For LiCl (rock salt), find the share of Li replaced by Na that gives a shear modulus of 15.33 GPa, to within 0.40 GPa. You compute each setting with PBEsol in Quantum ESPRESSO. You can run the calculation only at 0, 25, 50, 75 and 100 %.

The first run, at 0 %, gives 23.73 GPa.
The first value is too high, and the setting behind it already lies at the edge of the range. The remaining candidates all lie on one side, and 25 % comes next. It yields 20.48 GPa.
A straight line through the two latest points meets the target at roughly 65 %. At 75 %, the nearest setting, the result is 16.51 GPa.
Drawing a straight line through the last two results puts the target near 90 %. The run at 100 %, the nearest setting, gives 15.22 GPa.
The value is within the tolerance, and the search ends after four runs.